The aim is to establish the thickness of a film with (110) faces for which the mean nearest-neighbour distance of Zn2NiPt (Pmmm) lies within 0.002 Å of 2.503 Å. To this end, runs at several settings were made with PBEsol in the unnamed plane-wave code. The available settings are restricted to 4.3, 6.4, 8.6 and 10.7 Å, and no intermediate values can be computed.

At 4.3 Å, the starting point, the result is 2.482 Å. The first run used a setting at one end of the available range, and its result was too low. Only settings on one side therefore remain, and the next run uses 8.6 Å, which gives 2.512 Å. The target lies between the results at 4.3 Å and 8.6 Å, so the next run is at 6.4 Å, between the two. It gives 2.504 Å. The result is thus close enough to the target, and the search is complete after three runs.